### Progress on finding the share of Te replaced by S that gives ZnTe (wurtzite) the wanted lattice parameter a

The question for this part of the work was at what share of Te replaced by S the lattice parameter a of ZnTe (wurtzite) comes to 4.2716 Å, within 0.0200 Å. We answered it with PET-OMAD-S calculations in UPET. The set of settings we were able to run comprises 0, 16.7, 66.7, 83.3 and 100 % and nothing else.

We began at 100 % and obtained 3.7820 Å. Since the first result was too low and had come from a setting at the edge of the range, every remaining candidate lay on a single side of it. The search moved to 66.7 %, and this run gave 3.9375 Å. The value moved toward the target but did not reach it, so we pushed on to 16.7 % and obtained 4.1958 Å. A straight line through the last two runs reaches the target at about 2 %. The nearest available setting is 0 %, and the run there gave 4.2812 Å. Since this is within the tolerance, the search was complete.